### The thickness of a film with (11-20) faces at which YH2Cl (P6/mmm) reaches the minimum direct gap I was after

Using r2SCAN in GPAW, I looked for the thickness of a film with (11-20) faces at which the minimum direct gap of YH2Cl (P6/mmm) equals 2.243 eV to within 0.090 eV. I could only run the calculations at 3.8, 7.6, 11.4 and 15.2 Å, so the answer has to come from those settings.

I started at 3.8 Å and got 3.231 eV. At the edge of the available range, the first setting gives a value above the target. The search is thus restricted to one side. Setting 11.4 Å is tried next and yields 1.700 eV.

Since 3.8 Å and 11.4 Å bracket the target, the next run is at 7.6 Å, in between. It gives 2.296 eV. This falls within the tolerance, and I stopped there.